Using PET-OMat-S in UPET 0.3.1, we search for the strain along [010] under uniaxial stress at which the density of TiAlNi (Amm2) comes to 5.242 g/cm³, allowing a deviation of 0.004 g/cm³. Our calculations admit no settings other than 0, +1, +2 and +3 %.

A first calculation at 0 % returns 5.272 g/cm³. So far the value is too high. Given that stretching a crystal usually lowers its density, the search turns to +2 %, where the calculation yields 5.213 g/cm³.

A straight line through the last two runs reaches the target at about +1.0 %. The nearest available setting is +1 %, and it gives 5.243 g/cm³. Here the result reaches the target of 5.242 g/cm³ within the tolerance, and the search ends.